**Looking through films with (11-20) faces that contain arsenic for the right electron affinity**

Here the task was to find, among 9 films with (11-20) faces that contain arsenic, a crystal with an electron affinity of 4.88 eV (tolerance 0.03 eV). We worked through them one by one with LDA calculations in GPAW 26.7.0. Before any of this, the crystal structures had been relaxed with r2SCAN.

From earlier calculations we already had the band gap of each candidate, listed below.

| candidate | crystal structure | film | band gap (eV) |
|---|---|---|---|
| AlGa2AsP2(11-20) | P3m1 | 7.9 Å | 1.1 |
| Al2AsP(11-20) | R3m | 7.9 Å | 1.2 |
| AlGaSbAs(11-20) | R3m | 6.3 Å | 0.2 |
| Ga2InSbAs2(11-20) | P3m1 | 8.5 Å | 0.8 |
| AlGa4As5(11-20) | R3m | 4.0 Å | 1.7 |
| Ga2BSbAs2(11-20) | P3m1 | 9.7 Å | 0.6 |
| RbPb2AsBr2(11-20) | P-6m2 | 8.6 Å | 0.7 |
| AlGa2SbAs2(11-20) | P3m1 | 4.1 Å | 1.5 |
| AlGa2Sb2As(11-20) | P3m1 | 4.2 Å | 1.3 |

For films with (11-20) faces that contain arsenic, earlier results suggested that when the band gap was larger, the electron affinity was mostly smaller. That steered the choice.

The search began with AlGa2SbAs2(11-20), at 3.97 eV.

The value was too low. Next came Ga2BSbAs2(11-20), a crystal with a smaller band gap (0.6 eV), and it gave 4.45 eV.

It was too low, so we went for a crystal with a smaller band gap. That was AlGaSbAs(11-20), at 0.2 eV, and it came out at 4.89 eV.

That matched the target of 4.88 eV, and the search ended after three runs.